Among 13 crystals that contain tin, we look for a band gap of 3.184 eV, allowing 0.100 eV. Candidates are calculated one after another with PBE+D3 in CP2K 2026.2. Before the calculations, the structures were relaxed using PBEsol.

The mean atomic mass is already known for each candidate and is listed below.

```
candidate     structure  mean atomic mass (u)
CuAgAuSn           P3m1                121.77
Si3SnO8             R3m                 27.58
Cd4Si2GeSnN8         P1                 50.58
CuAgSn2            P3m1                102.21
Ba2SnPbO6        P4/mmm                 69.66
Zn4Si2GeSnN8         P1                 38.82
Si3SnO8              P2                 27.58
SnSiO4             Pnc2                 35.13
Si3GeSnC3          P3m1                 38.95
GeSnO4             Cmmm                 42.56
Cd2SnO4            Pbam                 58.22
BaSnO3             Imma                 60.81
SnS2              Fd-3m                 60.94
```

For crystals that contain tin, earlier results suggest that the band gap is mostly smaller where the mean atomic mass is higher, and the search follows this trend. Our first calculation, for SnS2, yields 1.133 eV. The result is below the target. Next is Si3SnO8 (R3m), with a lower mean atomic mass of 27.58 u, giving 3.177 eV. Si3SnO8 (R3m) yields 3.177 eV, close enough to 3.184 eV. In all, two runs were needed.